**Search over pressure for the mean nearest-neighbour distance of Ga2In4As5P (P3m1)**

Which pressure brings the mean nearest-neighbour distance of Ga2In4As5P (P3m1) to 2.481 Å, within 0.003 Å? LDA calculations in CP2K 2026.2 are made at several settings to find out. Runs are available only at 0, 1.5, 3 and 4.5 GPa.

Starting at 0 GPa gives a value of 2.508 Å. It is known that pressure usually brings the atoms closer together. The value so far being too high, 1.5 GPa was chosen next and gave 2.491 Å.

A linear estimate points to roughly 2.4 GPa, so the next run is at the nearest setting, 3 GPa. It gives 2.475 Å. The search ends without a match. The target of 2.481 Å lies between the results for 1.5 GPa and 3 GPa, which are adjacent settings. Neither is within the tolerance. The nearer one is 3 GPa, with 2.475 Å, and linear interpolation puts the target at about 2.4 GPa.